For ZrHfC2 (P4/mmm), we searched for the strain along [100] under uniaxial stress at which the volume per atom equals 12.28 Å³ to within 0.02 Å³, using PET-OMAD-S as implemented in UPET. Only the settings -4.5, -3, -1.5 and 0 % are accessible in these calculations.

The first run, at 0 %, gives 12.48 Å³.

At this point the value is too high. It is known that stretching a crystal usually gives it more volume. Following this, we chose −1.5 %, which gives 12.39 Å³.

A straight line through the last two runs reaches the target at about −3.3 %. The nearest available setting is −3 %, which gives 12.28 Å³.

That result lies within the tolerance, so the search stops after three runs.